Which biaxial strain in its plane gives Zr2HfSnTe8 (single layer) a mean nearest-neighbour distance of 2.8984 Å, within 0.0010 Å? To find out, we calculate the mean nearest-neighbour distance with PBE in VASP at several settings. Only the settings -1.6, -0.8, 0, +0.8 and +1.6 % are open to calculation, and no values in between can be tried.

The first run, at 0 %, gives 2.9036 Å. So far the value is too high. Physics gives a clear hint here: stretching a crystal usually moves its atoms apart. Following that hint, we move to -1.6 % and obtain 2.8930 Å. A straight line through the last two runs reaches the target at about -0.78 %. The nearest setting available is -0.8 %, which gives 2.8982 Å. The search is finished, since this value is close enough to 2.8984 Å. It took three runs.